Which of the crystals that contain germanium has the wanted band gap

There are 8 crystals that contain germanium to choose from. We want one with a band gap of 1.5 eV, give or take 0.1 eV. We calculate one candidate at a time with r2SCAN+D3(BJ) in the unnamed code.

We already have the volume per atom for each candidate from earlier calculations. Here they are.

| candidate | structure | volume per atom (Å³) |
|---|---|---|
| TiGeTe6 | C2/m | 29.642 |
| SiGe3O8 | P3m1 | 19.604 |
| GeO2 | CdI2 type | 10.854 |
| ZrHfTiGeO8 | P2 | 12.428 |
| GeSnSe2S2 | Pm | 22.965 |
| SiGe3O8 | C2/m | 8.845 |
| GeS2 | P4_2/nmc | 22.175 |
| In2Ge2O7 | C2/m | 12.880 |

For crystals that contain germanium, earlier results show that the volume per atom and the band gap mostly move in opposite ways. So a larger volume per atom points to a smaller band gap. I chose candidates with this in mind.

We start with GeO2. The result is 4.0 eV.

That value is too high. We move to a larger volume per atom and take GeSnSe2S2, whose volume per atom is 22.965 Å³. The result is 0.6 eV.

The last two results give a linear estimate of about 19.759 Å³ for the volume per atom. Among those left, SiGe3O8 (P3m1) is nearest, at 19.604 Å³. It gives 4.4 eV.

From the last two results, a straight line suggests a volume per atom near 22.169 Å³. We take GeS2, whose volume per atom is 22.175 Å³. The result is 1.5 eV.

This is within the tolerance. So this crystal is the one, found after four runs.